This search targets a mean nearest-neighbour distance of 2.632 Å, within 0.030 Å, for SiGe3 (P-4m2), varying the share of Ge replaced by Sn. All runs use PET-OMat-S in UPET. Calculations are available only at the following settings: 0, 33.3, 50, 83.3 and 100 %.

The search starts at 33.3 %, with a result of 2.507 Å. Too low so far. The direction cannot be inferred from a single run, so the next run is at 0 %, with a result of 2.448 Å. The last change moved away from the target. The next run is therefore made at 50 %, in the opposite direction, and gives 2.540 Å. From a straight line through the two latest runs, the target lies at about 100 %. The nearest setting available is 100 %. It gives 2.717 Å. The linear estimate from the last two runs is about 76 %. The run is made at 83.3 %, the nearest available setting, and gives 2.686 Å. Neither 50 % nor 83.3 % gives a result within the tolerance of the target value, although the target of 2.632 Å lies between their results and no setting lies between them. The best available result is 2.686 Å, at 83.3 %. By linear interpolation, the target would be reached near 71 %.